The question is which of 10 crystals of space group Pmmm has a density of states near the Fermi level of 1.00 states/eV per atom, within 0.03 states/eV per atom. I calculated candidates one at a time using BLYP in SIESTA. I used structures that had already been relaxed with PBEsol. This table gives the mean atomic mass of each candidate, known before the search.

<table>
<tr><th>candidate</th><th>mean atomic mass (u)</th></tr>
<tr><td>Fe2PdPt</td><td>103</td></tr>
<tr><td>FeCoPt2</td><td>126</td></tr>
<tr><td>ZrTi2TaSi4</td><td>60</td></tr>
<tr><td>CoNiPt2</td><td>127</td></tr>
<tr><td>Y2PCl2F</td><td>50</td></tr>
<tr><td>Fe2CoPt</td><td>91</td></tr>
<tr><td>Cd2Co3Ni3N2</td><td>61</td></tr>
<tr><td>Y2PBrCl2</td><td>60</td></tr>
<tr><td>Y2PICl2</td><td>68</td></tr>
<tr><td>Fe2NiPt</td><td>91</td></tr>
</table>

For crystals of space group Pmmm, earlier results point to a pattern: a higher mean atomic mass usually comes with a higher density of states near the Fermi level. That is what I went by here.

I began with Y2PCl2F and got 0.23 states/eV per atom.

Since the result is below the target, I picked FeCoPt2, with a higher mean atomic mass of 126 u. Its result is 1.00 states/eV per atom.

This crystal is the match, and the search is finished after two runs.